At which uniaxial strain along x does the shortest interatomic distance of HgS (zinc blende) reach 2.534 Å, within 0.002 Å? I answer this question with calculations using PBEsol in the unnamed code. Calculations are available only at the following settings: -1.26, 0, +2.85 and +4.04 %.

The run at 0 %, with which I began, gives 2.544 Å. The search has so far produced a value that is too high. As stretching a crystal usually moves its atoms apart, the setting to try next is -1.26 %. Its result is 2.534 Å. This meets the target of 2.534 Å within the tolerance, which concludes the search.